Using PET-OMAD-S in UPET, we calculated the elastic constant C12 for one candidate at a time in order to find which of 16 crystals of space group R-3m reaches 166 GPa within 6 GPa. The mean nearest-neighbour distance of each candidate, as obtained in earlier calculations, appears in the table below.

```
candidate	mean nearest-neighbour distance (Å)
LiHF2	1.362
ZnSiN2	1.984
ScAl2GaN4	2.081
Ba2CuClO2	2.294
ScAl2BiN4	2.159
Hf5SiN8	2.031
ScNbC2	2.237
Ag4Au	2.857
Ta4VC5	2.177
CsBiS2	2.987
AgBiTe2	3.000
K4PCl	3.172
ZrTa4C5	2.228
YTlS2	2.839
HfTa4C5	2.226
Hf3Si3N8	1.887
```

For crystals of space group R-3m, previous calculations indicate that those with a larger mean nearest-neighbour distance mostly have a lower elastic constant C12, and the next candidate was chosen on this basis.

We began with AgBiTe2, for which the elastic constant C12 was calculated to be 35 GPa.

To raise the value, a candidate with a smaller mean nearest-neighbour distance was selected. YTlS2, with 2.839 Å, gave 27 GPa.

The calculation for YTlS2 moved the result in the wrong direction, showing that other factors besides the mean nearest-neighbour distance play a part. The search went on. With the result below the target, the search moved to Ba2CuClO2, whose mean nearest-neighbour distance is smaller at 2.294 Å, and obtained 39 GPa.

The result lies below the target. The next candidate, Ta4VC5, has a smaller mean nearest-neighbour distance (2.177 Å) and gave 173 GPa.

The result lies above the target. The next candidate, HfTa4C5, has a larger mean nearest-neighbour distance (2.226 Å) and gave 163 GPa.

As the value lies within the tolerance, this is the crystal sought, found after five runs.